The question: which of 11 crystals of three elements has a band gap of 0.60 eV, within 0.05 eV? We calculate the band gap with G0W0@PBE in VASP 6.6.1, one candidate at a time. The crystal structures had been relaxed beforehand, using rev-vdW-DF2.

The mean atomic mass is already known for every candidate, as listed below.

```
candidate         mean atomic mass (u)
GeSnS2 (Pmc2_1)                  63.86
W2TeSe3 (P3m1)                  122.03
AlGaO3 (R3m)                     28.94
W2SeS3 (P3m1)                    90.47
GeBi4Te7 (P-3m1)                150.15
PbSnS2 (Pmn2_1)                  97.51
Ge2SeS (P2_1/m)                  64.07
Zr3Se5S (P3m1)                   77.84
GeSiC2 (P-6m2)                   31.18
Pb2SeS (P4/nmm)                 131.36
B3PN2 (Cm)                       15.24
```

We can use a trend from earlier results. For crystals of three elements, the band gap is mostly smaller where the mean atomic mass is higher.

The first candidate is B3PN2, and its band gap comes out as 1.65 eV. Since the result is above the target, we pick Ge2SeS, with a higher mean atomic mass of 64.07 u. Result: 1.23 eV. Drawing a straight line through the two latest results, we expect the target near a mean atomic mass of 137.31 u. We take Pb2SeS (131.36 u) and get 0.60 eV. This is the crystal we were looking for, found after three runs.